We look for the pressure that gives SrTiO3 (cubic perovskite) a shortest interatomic distance of 1.976 Å, within 0.002 Å, using PBE calculations in the unnamed code. Runs can only be set up at the following settings: -2, -1, 0, 3, 5 and 10 GPa.

The search begins at 0 GPa, which gives 1.968 Å. So far the result is too low, and it is known that pressure usually brings the atoms closer together. The search therefore continues with -1 GPa and obtains 1.972 Å.

Drawing a straight line through the last two results gives an estimate of about -2.0 GPa. We run at -2 GPa, the nearest available setting, and get 1.976 Å. That is close enough to 1.976 Å to lie within the tolerance, so the search stops after three runs.